The question is which biaxial strain in the (001) plane gives IrRe3 (I4/mmm) a mean nearest-neighbour distance of 2.675 Å, within 0.003 Å. It was answered by calculations with PBEsol in VASP 6.6.1. Calculations are available only at the following settings: -2, -1, 0, +1 and +2 %.

The first run, at −1 %, gives 2.703 Å.

The value so far is too high. Since stretching a crystal usually moves its atoms apart, the next setting to try is −2 %, which gives 2.675 Å. That meets the target within the tolerance, which ends the search after two runs.